## Search for a target effective hole mass among crystals that contain zirconium

Which of 14 crystals that contain zirconium has an effective hole mass of 0.74 mₑ, within 0.09 mₑ? The effective hole mass is calculated with PBEsol in SIESTA 5.4.2, one candidate at a time. The structures used here had been relaxed with PBE in a previous step.

Values of the minimum direct gap for all candidates were available from earlier calculations and are collected below.

| candidate | structure | minimum direct gap (eV) |
|---|---|---|
| Zr3HfO8 | Immm | 3.46 |
| Zr3HfSe8 | I-42m | 0.68 |
| KZr2BiO6 | Amm2 | 3.70 |
| Zr2SiSnO8 | I-4m2 | 3.31 |
| ZrSnPb2O6 | Pmm2 | 1.94 |
| ZrGe3O8 | P-4m2 | 2.23 |
| ZrSi3O8 | P-4m2 | 3.33 |
| Ba3ZrSn2O9 | P4/mmm | 1.30 |
| Zr6HfGeO16 | C2 | 4.09 |
| ZrSiC2 | P6_3mc | 0.84 |
| ZrGe3Sn2O9 | P-3m1 | 2.04 |
| ZrHfTi2O8 | Pm | 3.40 |
| ZrSi7C8 | P3m1 | 0.96 |
| Zr3Si3N8 | R3 | 2.33 |

Since earlier results for crystals that contain zirconium mostly pair a larger minimum direct gap with a larger effective hole mass, the candidates are chosen accordingly. The first candidate is Zr2SiSnO8, with an effective hole mass of 2.92 mₑ. Above the target, the search moves to a smaller minimum direct gap and takes Zr3HfSe8 (0.68 eV). This gives 0.30 mₑ. Joining the last two results by a straight line gives about 1.12 eV as the minimum direct gap for the target. ZrSi7C8, with 0.96 eV, is nearest among those left and gives 1.05 mₑ. A linear estimate from the last two results places the target near a minimum direct gap of 0.84 eV. The closest remaining candidate is ZrSiC2, at 0.84 eV, with 0.74 mₑ. This crystal satisfies the tolerance and is the one looked for, and the search concludes after four runs.